## Finding a suitable density of states near the Fermi level among films that contain lanthanum

In this example we search 13 films that contain lanthanum for one with a density of states near the Fermi level of 2.217 states/eV per atom, within 0.030 states/eV per atom. Each candidate's density of states near the Fermi level is calculated in turn with PBE in SIESTA. The table below lists the mean nearest-neighbour distance of each candidate, taken from earlier calculations.

| candidate | crystal structure | film | mean nearest-neighbour distance (Å) |
|---|---|---|---|
| LaPd2Ge2(100) | I4/mmm | 4.4 Å | 2.613 |
| La2ZnAu(110) | P4/mmm | 8.0 Å | 3.173 |
| SrLa(11-20) | WC type | 3.9 Å | 3.774 |
| LaCo2B2(100) | I4/mmm | 3.6 Å | 2.090 |
| LaYAu2(110) | – | 10 Å, Y at the surface | 3.042 |
| LaScAu2(110) | – | 10 Å, Sc at the surface | 2.933 |
| Sr3La3Se2I10(001) | – | 9 Å, Se at the surface | 3.176 |
| La2BiO2(101) | I4/mmm | 3.9 Å | 2.500 |
| LaYNi4Si4(100) | – | 8 Å, Y at the surface | 2.407 |
| LaGa2(11-20) | P6/mmm | 10.7 Å | 2.810 |
| LaAu(110) | – | 10 Å, La at the surface | 3.130 |
| LaIrSi3(100) | I4mm | 8.6 Å | 2.543 |
| LaTiSi2(110) | Pmn2_1 | 10.1 Å | 2.604 |

In earlier results for films that contain lanthanum, the mean nearest-neighbour distance and the density of states near the Fermi level mostly rise together, with a larger mean nearest-neighbour distance going with a higher density of states near the Fermi level. This tells us which candidate to pick. The first candidate is La2ZnAu(110). Its density of states near the Fermi level comes out as 1.116 states/eV per atom. The result is below the target, so the next candidate should have a larger mean nearest-neighbour distance. We choose SrLa(11-20), with 3.774 Å, and get 2.220 states/eV per atom. This lies within the tolerance, so we have found our crystal after two runs.